Among 13 crystals of four elements, I searched for one with an elastic constant C44 of 39 GPa, within 3 GPa. The calculations used MACE-MPA-0 in MACE, one candidate per run.

I looked up the volume per atom for each candidate in earlier calculations. The table below lists them.

```
candidate            volume per atom (Å³)
Ti3Ta2CuRu4 (P4mm)                  15.05
Ta3CrMo2N6 (P3m1)                   10.26
VCoNiSi6 (I4mm)                     13.87
Ta4AlTe4Se4 (F-43m)                 25.75
Sc2Ga2As3N (I4/mmm)                 18.12
Ga4InAuSe8 (F-43m)                  23.95
Ti3W3C2N4 (P3m1)                     9.95
LuScAs2O8 (I-4m2)                   12.54
ScAlBi2O6 (P4/mmm)                  12.36
Sc2TiInO6 (R3)                      11.94
ZrHfV2N4 (P4/mmm)                   10.62
Hg6TeSe4S (P3m1)                    31.39
SrLiIn3P4 (P-43m)                   26.76
```

I went by a trend seen in earlier results for crystals of four elements. Those with a larger volume per atom mostly have a lower elastic constant C44.

The first candidate is VCoNiSi6. Its elastic constant C44 comes out as 75 GPa.

The value is too high. Next came Ga4InAuSe8, with a larger volume per atom of 23.95 Å³. That gives 29 GPa.

The value is too low. Next came Sc2Ga2As3N, with a smaller volume per atom of 18.12 Å³. That gives 33 GPa.

The result is below the target. I moved to a crystal with a smaller volume per atom, Ti3Ta2CuRu4 with 15.05 Å³. It comes out at 68 GPa.

I stopped the search after four runs without a match. We were aiming for 39 GPa. The results and the search rule put the wanted volume per atom between 15.05 Å³ and 18.12 Å³. No candidate left untried has a volume per atom in that window. The closest was Sc2Ga2As3N, with 33 GPa.